### A target density among crystals that contain tungsten

The target is a density of 5.6 g/cm³, with a tolerance of 0.2 g/cm³, among 13 crystals that contain tungsten. Each candidate is calculated in turn with PBEsol in VASP. The mean atomic mass is already known for every candidate and is listed below.

<table>
<tr><th>candidate</th><th>mean atomic mass (u)</th></tr>
<tr><td>V2WN3 (P-62c)</td><td>54.62</td></tr>
<tr><td>ZrWMoN3 (Cmc2_1)</td><td>68.84</td></tr>
<tr><td>TaNbW2As8 (Cm)</td><td>103.41</td></tr>
<tr><td>MnFe4W (P6_3mc)</td><td>77.03</td></tr>
<tr><td>W4Mo3 (I4mm)</td><td>146.17</td></tr>
<tr><td>Ta2NbWC4 (R3m)</td><td>85.84</td></tr>
<tr><td>TaWMoAs3 (Amm2)</td><td>114.25</td></tr>
<tr><td>PtRuW2 (Pmm2)</td><td>165.96</td></tr>
<tr><td>Ti3W5 (R32)</td><td>132.85</td></tr>
<tr><td>Ti2Al5W (Pmm2)</td><td>51.81</td></tr>
<tr><td>Hf5W3Si6Ge2 (Pmm2)</td><td>109.86</td></tr>
<tr><td>WMo3 (C2/m)</td><td>117.92</td></tr>
<tr><td>Ru3W2 (I4/mmm)</td><td>134.18</td></tr>
</table>

Earlier results for crystals that contain tungsten show that those with a higher mean atomic mass mostly have a higher density. This guides the choice of candidates.

1. A first calculation for TaWMoAs3 yields a density of 11.6 g/cm³.
2. The result exceeds the target. Moving to a lower mean atomic mass, the next candidate is Ti2Al5W (51.81 u), which gives 5.6 g/cm³.

With this result, the search has found its crystal.